For W2MoSi6 (C222), the biaxial strain in the (001) plane is sought at which the in-plane stress equals 5.833 GPa within a tolerance of 0.700 GPa. The in-plane stress is calculated with PET-OMat-S using UPET. Calculations are available only at -2, -1, +1 and +2 %.

A first calculation at -1 % yields -3.678 GPa.

The value obtained so far is too low. Since more stretching needs more tensile stress, the next setting is +1 %, which gives 3.173 GPa.

A straight line through the two most recent results suggests the target near +1.8 %. The closest available setting is at +2 %, and there the value is 5.928 GPa.

This is within the tolerance of the target, and the search ends here.